To settle which biaxial strain in the (001) plane yields a mean nearest-neighbour distance of 2.892 Å for SrPd2Sb2 (I4/mmm), within 0.001 Å, a series of PBE calculations was run in SIESTA 5.4.2. Because runs can only be performed at -0.75, 0, +0.75 and +1.5 %, the question comes down to choosing among these settings.

The search begins at +0.75 %, where the result is 2.889 Å.

So far the result is too low. Physics offers a guide here: stretching a crystal usually moves its atoms apart. Following that hint, the next run uses +1.5 % and yields 2.892 Å. That falls inside the tolerance, which brings the search to a close.